This part concerns CdHg3I8 (Pmm2). Using PBE+D3(BJ) calculations in VASP, I search for the share of I replaced by Br at which its lattice parameter a is 4.2402 Å, give or take 0.0100 Å. For this question I am limited to the settings 0, 37.5, 62.5, 75 and 100 %, and I cannot place runs between them.

At 37.5 % I get 4.3211 Å.
The value is too high so far. With only one point the direction is unknown, so next I calculated at 0 % and got 4.4101 Å.
The linear estimate from the last two runs is about 72 %. At 75 %, the nearest setting I can use, the result is 4.2468 Å.
Since this is within the tolerance, no further runs were needed.